Calculations with PET-OMAD-S in UPET are used to find which of 11 crystals of space group Cm that contain lead has a maximum zone-centre phonon frequency without LO shift of 236.9 cm⁻¹, within 20.0 cm⁻¹. They are made for one candidate at a time.

What we know in advance is the mean atomic mass of each candidate, shown in the table below.

| candidate | mean atomic mass (u) |
|---|---|
| Ge5Pb3 | 123.09 |
| CdPbSe2 | 119.39 |
| Si3Ge2PbC2 | 57.59 |
| Ge7Pb3C2 | 96.17 |
| Sn5Pb5Te4S6 | 116.62 |
| CdPb4Te2Se3 | 143.33 |
| Mg2ZnPbTe4 | 103.95 |
| Si3Ge3Pb2 | 89.57 |
| GeSn3Pb3 | 150.05 |
| Ge9Pb | 86.09 |
| Pb4Te2SeS | 149.38 |

Within crystals of space group Cm that contain lead, earlier results show a higher mean atomic mass mostly paired with a lower maximum zone-centre phonon frequency without LO shift, and this is what guides the choice here.

The search starts with CdPb4Te2Se3. Its maximum zone-centre phonon frequency without LO shift is 146.1 cm⁻¹. Too low. Following the rule of thumb, we choose CdPbSe2, whose mean atomic mass of 119.39 u is lower, and find 157.1 cm⁻¹. The result lies below the target. We therefore turn to a crystal with a lower mean atomic mass, namely Mg2ZnPbTe4 (103.95 u), and obtain 256.9 cm⁻¹. With this, the crystal that matches the target of 236.9 cm⁻¹ has been found.